## The minimum direct gap of crystals of three elements: a screening study

Which of 8 crystals of three elements has a minimum direct gap of 3.073 eV, within 0.100 eV? We calculate the minimum direct gap with LAK in VASP, one candidate at a time. The structures were not relaxed with the method used for these calculations. They come from an earlier relaxation with r2SCAN. The mean atomic mass of each candidate is already known and is listed below.

| candidate | structure | mean atomic mass (u) |
|---|---|---|
| CaZn2Sb2 | P-3m1 | 82.9 |
| NaBiTe2 | R-3m | 121.8 |
| ZrHfS4 | Cmmm | 66.3 |
| MgIn2O4 | spinel | 45.4 |
| Ga3AsN2 | R3 | 52.0 |
| GeSnO4 | P-6m2 | 42.6 |
| Zr3HfO8 | Amm2 | 48.3 |
| Mg6Sb3As | R-3m | 58.6 |

Among crystals of three elements, a higher mean atomic mass has mostly gone with a smaller minimum direct gap in earlier results. This guides which candidate to try next. First, MgIn2O4 is calculated, with a result of 2.824 eV. This is too low, so we move to a crystal with a lower mean atomic mass: GeSnO4, with 42.6 u. It gives 3.101 eV. With this result inside the tolerance, the search stops here, after two runs.